# Tuning the minimum direct gap of MgZn2CdS4 (I-42m) by biaxial strain in the (001) plane

Target: a minimum direct gap of 2.03 eV for MgZn2CdS4 (I-42m), within 0.01 eV. Calculations with PBEsol in SIESTA search over biaxial strain in the (001) plane. All crystal structures had first been relaxed with HSE06. Only the settings 0, +0.75, +1.5 and +2.25 % are available for runs.

The search starts at +2.25 % and gets 1.96 eV. The first run used the extreme setting and gave a value that is too low, so only settings on one side remain. The next is +1.5 %, which gives 2.01 eV. Right direction, too short a step. The next run, at 0 %, gives 2.10 eV. One side of the target is at 0 %, the other at +1.5 %. The run at +0.75 %, between them, gives 2.07 eV. The search ends without a match. The target of 2.03 eV falls between the results for +0.75 % and +1.5 %, both outside tolerance. +1.5 % comes closest with 2.01 eV, and linear interpolation puts the target at about +1.25 %.